Search among films that contain silicon for a target minimum direct gap

The search covers 14 films that contain silicon. Minimum direct gap is calculated successively with PBEsol in GPAW until a value within 0.100 eV of 5.455 eV is found. Values of the mean nearest-neighbour distance, known from earlier calculations, are:

```
candidate          crystal structure                              film  mean nearest-neighbour distance (Å)
Si2P2S(010)                   Cmc2_1                            12.5 Å                                2.177
SiO2(100)                     C222_1                             4.3 Å                                1.640
LaTaSi2O8(100)                 I-4m2                             3.4 Å                                1.735
ZrSiC2(11-20)                    R3m                             9.9 Å                                1.934
Si4Ge2SnC3(11-20)               P3m1                             3.5 Å                                1.932
SiGe2F(001)                        –  10 Å, H-capped, F at the surface                                2.047
Si2GeSnC2(11-20)                P3m1                             3.5 Å                                1.937
Si7C(11-20)                     P3m1                             7.3 Å                                2.148
TiSiN2O(010)                      Cc                             5.8 Å                                1.695
Al4SiO8(001)                    C2/m                            22.1 Å                                1.776
Mg2Si(110)              antifluorite                             8.9 Å                                2.694
ZrSiO4(001)                   I4_1/a                            10.5 Å                                1.742
SiGe5C2(11-20)                  P3m1                             7.2 Å                                2.110
SnSiO4(100)                      I-4                            13.1 Å                                1.697
```

For films that contain silicon, earlier results indicate that the minimum direct gap is mostly smaller where the mean nearest-neighbour distance is larger. Candidates are selected accordingly. The first candidate is Al4SiO8(001). Its minimum direct gap is 2.627 eV. Too low. Next candidate with a smaller mean nearest-neighbour distance: SiO2(100) (1.640 Å), result 5.494 eV. This crystal is the one that was looked for.